**Search over biaxial strain in the (0001) plane for a target density of MgZn2In2O6 (R3m)**

The target was a density of 5.327 g/cm³, within 0.007 g/cm³, for MgZn2In2O6 (R3m), to be reached by choosing the biaxial strain in the (0001) plane. The calculations were done with PBE in SIESTA 5.4.2. Only 0, +0.8, +1.6 and +2.4 % were available as settings for the runs.

At +2.4 %, the first result was 5.286 g/cm³.

At this point the result was too low. It is known that stretching a crystal usually lowers its density, so the search moved to +0.8 %. This gave 5.368 g/cm³.

The straight line through the two latest points met the target at about +1.60 %. At +1.6 %, the nearest available setting, the result was 5.325 g/cm³.

The result matched the target of 5.327 g/cm³ within the tolerance, and no further runs were made.